We look for the volume per atom at which CaS (rock salt) has a band gap of 2.30 eV. A result within 0.01 eV of this counts as a match. All runs use BLYP+D3(BJ) in VASP. The settings available to us are limited to 21.178, 21.619, 22.609 and 22.979 Å³, so the search has to stay within these values.

As a starting point we choose 22.609 Å³, and the calculation gives 2.40 eV. The result is higher than we want, but one run cannot tell us the direction to take. We therefore make a second run at 22.979 Å³, which gives 2.44 eV. If we draw a straight line through the last two results, it meets the target at roughly 21.68 Å³. We take the closest available setting, 21.619 Å³, and get 2.30 eV. The result at 21.619 Å³ is 2.30 eV, and this is close enough to 2.30 eV. In total we needed three runs.